We look for a crystal with a volume per atom of 20.268 Å³, within 0.600 Å³. There are 9 crystals of space group R3m to choose from. Each candidate is calculated on its own, with LDA in CP2K. For every candidate, the mean atomic mass is known in advance. Here it is.

| candidate | mean atomic mass (u) |
|---|---|
| SbAsTe2Se | 106.2 |
| Mg6CdTe4Se3 | 71.8 |
| GaInCdO4 | 51.6 |
| Al7AsP6 | 32.1 |
| Hg4SnTe4Se | 151.0 |
| Cd2TeS | 96.1 |
| MgScGaO4 | 29.0 |
| Mn2SbBr | 77.9 |
| AlGa3P4 | 45.0 |

Among crystals of space group R3m, the volume per atom is mostly larger where the mean atomic mass is higher. This is known from earlier results. We choose candidates with it in mind. The search begins with MgScGaO4, which gives 11.023 Å³. The value is below the target. So the next crystal should have a higher mean atomic mass. Mn2SbBr has 77.9 u, and it gives 21.234 Å³. The linear estimate for the mean atomic mass is about 73.3 u. No crystal left matches it exactly. Mg6CdTe4Se3 comes closest with 71.8 u and gives 29.982 Å³. For Mg6CdTe4Se3, the value went the wrong way. The rule of thumb does not hold here. The mean atomic mass is not the only factor. The search goes on. With the value too high, AlGa3P4 is chosen next for its lower mean atomic mass of 45.0 u. Its result is 19.789 Å³. This matches the target of 20.268 Å³. The search ends here.